### Selecting a crystal by minimum direct gap from a set of crystals of two elements

The task is to pick from 11 crystals of two elements the one whose minimum direct gap comes within 0.100 eV of 2.900 eV. Calculations with PBE+D3 in CP2K are run for one candidate at a time.

The table below lists, for each candidate, the formation energy obtained in earlier calculations.

| candidate | structure | formation energy (eV/atom) |
|---|---|---|
| SnO2 | P6_222 | -1.04 |
| Mg3P2 | Pn-3m | -0.38 |
| In2O3 | R3m | -1.50 |
| SnTe2 | I-42d | -0.07 |
| SnS2 | Fd-3m | -0.42 |
| InP | wurtzite | -0.25 |
| SiC | R3m | -0.26 |
| ZnF2 | fluorite | -2.17 |
| GeO2 | P6_222 | -1.45 |
| As2Se3 | R-3m | -0.14 |
| CdBr2 | R-3m | -1.06 |

For crystals of two elements, earlier results indicate that formation energy and minimum direct gap mostly run against each other. A higher formation energy tends to mean a smaller value of minimum direct gap, and we let this steer the search. The search opens with Mg3P2, whose minimum direct gap is 1.208 eV. We are below the target and therefore move to a lower formation energy. For GeO2, at -1.45 eV/atom, we find 2.957 eV. The result meets the condition, so this is the crystal sought, found after two runs.